We look for the biaxial strain in the (001) plane at which Sr2MgIrO6 (Fm-3m) has a density of 6.492 g/cm³, within 0.010 g/cm³, using PET-OMat-S in UPET. Only the settings -3.6, -2.4, -1.2 and 0 % are available for runs.

Our first run is at 0 %. It yields 6.396 g/cm³. Our value is too low. It is known that stretching a crystal usually lowers its density. Following that, we try −2.4 % and obtain 6.597 g/cm³. A straight line through the two latest results hits the target at about −1.1 %. The closest setting is −1.2 %, with a result of 6.498 g/cm³. That is close enough to the target of 6.492 g/cm³, and the search stops.